**Searching crystals that contain selenium for a chosen maximum zone-centre phonon frequency without LO shift**

We look for the crystal among 10 crystals that contain selenium whose maximum zone-centre phonon frequency without LO shift is 327.9 cm⁻¹, within 30.0 cm⁻¹, and calculate the maximum zone-centre phonon frequency without LO shift of one candidate at a time with rVV10 in Quantum ESPRESSO.

We already know the mean atomic mass of every candidate and list it below.

| candidate | structure | mean atomic mass (u) |
|---|---|---|
| WMoTe2Se2 | P-6m2 | 115.5 |
| In4TeSeS2 | P3m1 | 91.2 |
| Se2C | rutile | 56.7 |
| Al4TeSeS2 | P3m1 | 47.3 |
| Pb2SeS | P4/nmm | 131.4 |
| WSe2 | P6_3/mmc | 113.9 |
| MoSe2 | P6_3/mmc | 84.6 |
| WMoSe4 | P-6m2 | 99.3 |
| Mo2Te3Se | P3m1 | 108.9 |
| SeC | P2_13 | 45.5 |

The choice follows a trend from earlier results for crystals that contain selenium: those with a higher mean atomic mass mostly have a lower maximum zone-centre phonon frequency without LO shift.

For the first candidate, SeC, the calculation gives 942.7 cm⁻¹.

Since the value is too high, the search moves to WMoSe4, whose mean atomic mass is higher at 99.3 u. Its result is 330.3 cm⁻¹.

With this result, the search has found the crystal it looks for.